**Finding the pressure that gives HfTiO4 (Pmmn) a target lattice parameter b**

This search asks at which pressure the lattice parameter b of HfTiO4 (Pmmn) reaches 3.5406 Å, within 0.0050 Å. PBE calculations in VASP answer it. A run is possible at 0, 5, 10, 15 and 20 GPa, and at no setting in between or beyond.

The first run, at 15 GPa, gives 3.4549 Å.

Because the value is too low and pressure usually shortens the lattice parameters, the search chooses 5 GPa next. That run returns 3.4994 Å.

A straight line through the two latest runs hits the target at roughly -4.3 GPa. At 0 GPa, the nearest available setting, the result is 3.5372 Å.

The target, 3.5406 Å, is reached within the tolerance, and the search stops.